For TiInNi2 (Heusler), the density is to be brought to 8.02 g/cm³ within 0.01 g/cm³ by choosing the biaxial strain in the (001) plane. Runs use MACE-MPA-0 in MACE 0.3.16. Runs are possible only at -0.75, 0, +0.75 and +1.5 %.

First run at 0 %: the result is 8.08 g/cm³. The value so far is too high. Since stretching a crystal usually lowers its density, the next setting is +1.5 %, on the side this points to. It gives 8.02 g/cm³. That meets the target of 8.02 g/cm³ within the tolerance, so no further runs are needed.